# Locating the target ionisation energy in a screen of films with (110) faces

Using PBE in Quantum ESPRESSO 7.5, we calculate the ionisation energy of 11 films with (110) faces one by one until one reaches 5.320 eV within 0.100 eV.

Known mean nearest-neighbour distance of the candidates, from earlier calculations:

```
candidate      crystal structure    film  mean nearest-neighbour distance (Å)
Ta2O5(110)                  Cmmm   3.7 Å                                1.897
V2Cd2O7(110)                C2/m  11.1 Å                                1.817
In2Si2O7(110)               C2/m  10.5 Å                                1.734
PbS(110)               rock salt  10.6 Å                                2.873
GaP(110)             zinc blende  11.7 Å                                2.362
K3GaP2(110)                 C2/c  21.8 Å                                2.725
SnSiO4(110)             I4_1/amd   4.6 Å                                1.749
CaO(110)               rock salt   3.4 Å                                2.160
ZnBeO2(110)                I-42d   6.1 Å                                1.675
SnPbO2(110)                 Imma   7.9 Å                                2.190
CdO(110)             zinc blende  14.6 Å                                2.191
```

In earlier results for films with (110) faces, the ionisation energy is mostly lower where the mean nearest-neighbour distance is larger. This is used to pick candidates.

1. Run 1, In2Si2O7(110): 7.246 eV.
2. This is too high, so next is a crystal with a larger mean nearest-neighbour distance: CdO(110), with 2.191 Å. It gives 5.675 eV.
3. A straight line through the last two results meets the target at a mean nearest-neighbour distance of about 2.294 Å, so we calculate GaP(110), the nearest remaining at 2.362 Å, and get 5.327 eV.

This is the crystal that was looked for, and the search ends.